### Finding the share of Te replaced by Se that gives Bi3SbTe4S2 (Cm) a set lattice parameter a

Goal: a lattice parameter a of 20.18 Å ± 0.05 Å for Bi3SbTe4S2 (Cm), by varying the share of Te replaced by Se. Calculations: r2SCAN+D3(BJ), VASP 6.6.1. Only the settings 0, 25, 50, 75 and 100 % are available for runs.

First, at 75 %, the result is 19.59 Å. Too low, and one run shows no direction, so a second run follows at 25 %: 20.03 Å. Drawing a straight line through the last two results gives roughly 8 %. The closest setting, 0 %, yields 20.27 Å. The target 20.18 Å lies between the results for 0 % and 25 %, but neither is within the tolerance. Closest is 0 %, with 20.27 Å. A straight line between the two reaches the target at about 9 %.